This workflow searches 11 crystals that contain sulfur for one whose effective electron mass equals 0.12 mₑ to within 0.01 mₑ, calculating candidates one after another with r2SCAN+D3(BJ) in GPAW 26.7.0. The structures used here were relaxed beforehand with PBEsol, a separate method from the one used for the properties. The table below lists the minimum direct gap of each candidate, as known from earlier calculations.

| candidate | structure | minimum direct gap (eV) |
|---|---|---|
| ZnHgS2 | P3m1 | 0.9 |
| BaS2 | I4/mmm | 1.6 |
| MgCd3S4 | P-4m2 | 2.0 |
| Cd3HgS4 | P-4m2 | 1.1 |
| CdS | wurtzite | 1.6 |
| CdHgSeS | P3m1 | 0.3 |
| KAg2PS4 | I-42m | 2.0 |
| ZnCdSeS | P3m1 | 1.2 |
| Li2ZnSnS4 | I-42m | 2.3 |
| CdPbSeS | R3m | 1.3 |
| ZnCd3S4 | P-4m2 | 1.7 |

For crystals that contain sulfur, a larger minimum direct gap has mostly been found together with a larger effective electron mass in earlier results. The search uses this to decide which candidate to calculate next.

1. The search starts with KAg2PS4, and the calculation gives 0.26 mₑ.
2. With the last result too high, CdPbSeS is chosen next for its smaller minimum direct gap of 1.3 eV. Its calculation gives 0.22 mₑ.
3. Since the result lies above the target, a crystal with a smaller minimum direct gap is taken next: ZnHgS2, at 0.9 eV, which gives 0.12 mₑ.

This crystal is therefore the one the search was looking for, and the search ends after three runs.